### Search for the biaxial strain in the (110) plane at which Ba2ZrHfO6 (P4/mmm) reaches a set minimum direct gap

Using VASP 6.6.1 with PBEsol, I determine at which biaxial strain in the (110) plane the minimum direct gap of Ba2ZrHfO6 (P4/mmm) is 3.36 eV, to within 0.01 eV. The protocol allows runs at -2.4, -1.6, -0.8 and 0 % and at no other settings.

At 0 %, the first calculation yields 3.45 eV. Because the starting setting was already at the edge of the range and its result was too high, the search can only move in one direction. I take -0.8 % and obtain 3.42 eV. I estimate the target at about -2.40 % with a straight line through the previous two runs. Running at -2.4 %, the nearest setting, I obtain 3.29 eV. Drawing a straight line through the last two runs puts the target at roughly -1.54 %. I take -1.6 %, the nearest available, and get 3.36 eV. This is within the tolerance, so I stop here.